At which biaxial strain in the (0001) plane does the density of LiNbO3 (R-3c) come to 4.608 g/cm³, within 0.020 g/cm³? This is determined with PBEsol in ABINIT. No settings other than -3, -1.5, 0, +1.5 and +3 % were considered in the runs.

The search is started at 0 %, which gives 4.648 g/cm³. The result is too high, and stretching a crystal usually lowers its density. The next setting is therefore +1.5 %, for which 4.560 g/cm³ is obtained. No available setting gives a value within the tolerance. The target of 4.608 g/cm³ lies between the results for 0 % and +1.5 %, which are neighbours. Of these, 0 % is closer, at 4.648 g/cm³, and a linear estimate places the target at about +0.7 %.